Among 13 films with (001) faces, the aim is to find a crystal with an ionisation energy of 5.27 eV, within 0.20 eV. Each candidate is calculated in turn, using PBEsol in GPAW 26.7.0.

The table below lists the band gap of each candidate, as known from earlier calculations.

```
candidate	crystal structure	film	band gap (eV)
Ta3N5(001)	–	10 Å, Ta at the surface	1.15
BiSeCl(001)	Pnma	11.2 Å	1.62
LiMgN(001)	Pnma	10.0 Å	0.46
Ge(001)	P4_32_12	7.0 Å, H-capped	1.49
PbSe(001)	rock salt	12.3 Å	0.80
Ca3AsN(001)	Pnma	6.6 Å	0.59
SiGeO4(001)	P-42_1m	5.6 Å	2.82
CsReN2F2(001)	C2/c	6.1 Å	1.69
LaTaO4(001)	P2_1/c	11.5 Å	3.85
PtS2(001)	Pnnm	7.4 Å	0.35
MgF2(001)	rutile	13.7 Å	6.11
InS(001)	Pnnm	5.9 Å	0.74
Sn(001)	diamond	6.5 Å, H-capped	1.18
```

Since, among films with (001) faces, the ionisation energy has mostly been higher where the band gap is larger, the workflow takes this into account when choosing the next candidate.

The first calculation, for PbSe(001), yields 4.43 eV.

With the last result too low, BiSeCl(001) is chosen next for its larger band gap of 1.62 eV. Its calculation gives 5.93 eV.

From the last two points, a linear estimate suggests a band gap of roughly 1.26 eV. The candidate nearest to this is Sn(001), with 1.18 eV, and its result is 5.04 eV.

Since the result lies below the target, a crystal with a larger band gap is taken next: Ge(001), at 1.49 eV, which gives 5.17 eV.

This crystal is therefore the one the search was looking for, and the search ends after four runs.